At which shear strain between [0001] and [1-100] does the mean nearest-neighbour distance of KLaZnH6 (P3m1) reach 1.973 Å, within 0.001 Å? Calculations with PET-MAD-S 1.6 in UPET answer this. We can compute the crystal only at 0, +1.5, +3 and +4.5 %.

The first run, at 0 %, gives 1.979 Å. The search starts at an extreme setting, and the value there is too high. That leaves only one direction to go. Setting +3 % comes next and yields 1.974 Å. This result lies close enough to the target of 1.973 Å, and the search ends after two runs.